The target was a mean nearest-neighbour distance of 2.12 Å, within 0.01 Å, for Sr2NbAlO6 (P4/mmm), to be reached by choosing the share of Sr replaced by Ba. The calculations were done with SevenNet-l3i5 in SevenNet. Only 0, 25, 50, 75 and 100 % were available as settings for the runs.

A first run was made at 50 %, giving 2.14 Å. The value was above the target. With only one run the direction was unknown, so a second run followed at 75 %, giving 2.15 Å. Since the value had moved away from the target, the next setting was 25 %, in the other direction. It gave 2.12 Å. The result matched the target of 2.12 Å within the tolerance, and no further runs were made.

All runs described above are listed below in the order in which they were carried out.

| share replaced (%) | mean nearest-neighbour distance (Å) |
|---|---|
| 50 | 2.14 |
| 75 | 2.15 |
| 25 | 2.12 |